The task is to find a crystal with a density of 6.931 g/cm³, within 0.300 g/cm³, among 15 crystals of space group R-3. Each candidate is calculated separately with SevenNet-0 in SevenNet 0.13.0.

The candidates and their known mean atomic masses appear in the table.

```
candidate,mean atomic mass (u)
Hf3Au4,189.0
AlBiO3,56.8
YCu3Te3,94.6
La2SnPbO6,70.0
In2O3,55.5
Li3CuF6,19.8
Ba2BiSbO6,70.1
La2HfPbO6,76.0
ScInO3,41.6
VInB2O6,28.3
TlAgGe2O6,55.4
ZrZnO3,40.9
La3Au4,172.1
Li2NbVO6,25.4
CaSnB2O6,27.6
```

In earlier results for crystals of space group R-3, the mean atomic mass and the density mostly rise together, so a higher mean atomic mass points to a higher density. This rule informs the choice.

A first calculation for AlBiO3 gives a density of 6.187 g/cm³. This is too low, so a crystal with a higher mean atomic mass comes next. It is La2SnPbO6, with a mean atomic mass of 70.0 u, and it gives 7.023 g/cm³. The result falls within the tolerance around the target. This crystal is therefore the one looked for, found after two runs.